This search looked among 10 crystals of space group R3m for one with a volume per atom of 24.709 Å³, within 0.700 Å³, calculating one candidate after another with rev-vdW-DF2 in CP2K. For all candidates the mean atomic mass was known in advance:

```
candidate   mean atomic mass (u)
Zn3Cd2SeS4                  62.8
Li2Ag                       40.6
InGe2SbTe5                 113.3
MoSe2                       84.6
Si5GeC4                     26.1
Zn2TeS                      72.6
GaInTeSe                    97.8
Li2Au                       70.3
Ga2TeSe2                    85.0
Li2Cu                       25.8
```

Among crystals of space group R3m, earlier results had shown that the volume per atom was mostly larger where the mean atomic mass was higher. The candidates were picked with this in mind.

InGe2SbTe5 came first and gave a volume per atom of 31.480 Å³.

The value was above the target. A lower mean atomic mass was needed, and MoSe2, at 84.6 u, gave 20.869 Å³.

A linear estimate from the last two results pointed to a mean atomic mass of about 95.0 u. The nearest remaining candidate was GaInTeSe (97.8 u), which gave 30.971 Å³.

From the last two results, a linear estimate placed the target near a mean atomic mass of 89.6 u. The candidate closest to this, Ga2TeSe2 with 85.0 u, gave 24.186 Å³.

That result was within the tolerance, and the search among the crystals ended with this one.